At which share of S replaced by O does the density of ZnS (zinc blende) reach 5.317 g/cm³, within 0.080 g/cm³? We answer this with PET-OMAD-S calculations in UPET. We can only run the calculations at 0, 25, 50, 75 and 100 %.

At 0 %, the first result is 4.209 g/cm³. The value from the first run, made at the extreme setting, is too low. With only one direction left, we take 50 % next. The result is 4.902 g/cm³. From the last two runs, a linear estimate points to 80 %. Rounding to the nearest available setting, we run at 75 % and obtain 5.300 g/cm³. That result is close enough to the target of 5.317 g/cm³, and we stop after three runs.

The runs described above are summarized below in the order they were performed.

| share replaced (%) | density (g/cm³) |
|---|---|
| 0 | 4.209 |
| 50 | 4.902 |
| 75 | 5.300 |